This section looks for the biaxial strain in the (010) plane that gives Mn5Pd3Pt2 (P2/m) a density of 10.57 g/cm³, within 0.01 g/cm³. All runs use SevenNet-0 in SevenNet 0.13.0. Calculations are available only at 0, +1.2, +2.4 and +3.6 %.

The search starts at +3.6 %. The result is 10.47 g/cm³. A result that is too low calls for a change of setting. The change is chosen because stretching a crystal usually lowers its density. +1.2 % is taken next. It yields 10.65 g/cm³. A straight line through the last two runs reaches the target at about +2.3 %. The nearest available setting is +2.4 %. It gives 10.57 g/cm³. The target of 10.57 g/cm³ is reached within the tolerance. The search ends after three runs.

The table below lists all runs described above, in the order in which they were made.

\begin{tabular}{lr}
\hline
strain (\%) & density (g/cm³) \\
\hline
3.6 & 10.47 \\
1.2 & 10.65 \\
2.4 & 10.57 \\
\hline
\end{tabular}